The question is which of 12 crystals of space group Cm reaches a mean nearest-neighbour distance of 2.07 Å, within 0.03 Å. We answer it by calculating one candidate after the other with SevenNet-l3i5 in SevenNet 0.13.0.

The table below lists the mean atomic mass of each candidate, which is already known.

\begin{tabular}{lr}
\hline
candidate & mean atomic mass (u) \\
\hline
Hf2Sn2S5O3 & 66.89 \\
Zn4TeSeS2 & 66.53 \\
Mg2SiSnO6 & 29.14 \\
AlGa2N3 & 34.74 \\
Ta3NbO10 & 56.84 \\
V2O5 & 25.98 \\
MgZn2Cd2HgO6 & 56.37 \\
Ce2TaPO8 & 51.68 \\
SiGe2Sn & 73.01 \\
Ge3Sn & 84.15 \\
Si5Ge3Sn4 & 69.43 \\
Ge6SnC & 70.81 \\
\hline
\end{tabular}

For crystals of space group Cm, earlier results suggest that mean atomic mass and mean nearest-neighbour distance mostly rise together. A candidate with a higher mean atomic mass is therefore likely to have a larger mean nearest-neighbour distance, and we choose accordingly. The search opens with Mg2SiSnO6. Its mean nearest-neighbour distance is 1.85 Å. The value lies below the target. Moving to a higher mean atomic mass, we calculate Ce2TaPO8, whose mean atomic mass is 51.68 u, and get 1.91 Å. This is too low, so we turn to a crystal with a higher mean atomic mass: Zn4TeSeS2, whose mean atomic mass is 66.53 u. It gives 2.43 Å. The last two results, joined by a straight line, reach the target at a mean atomic mass of roughly 56.25 u. MgZn2Cd2HgO6, with 56.37 u, is the nearest candidate left, and its result is 2.08 Å. This is the crystal we were looking for, and the search ends here after four runs.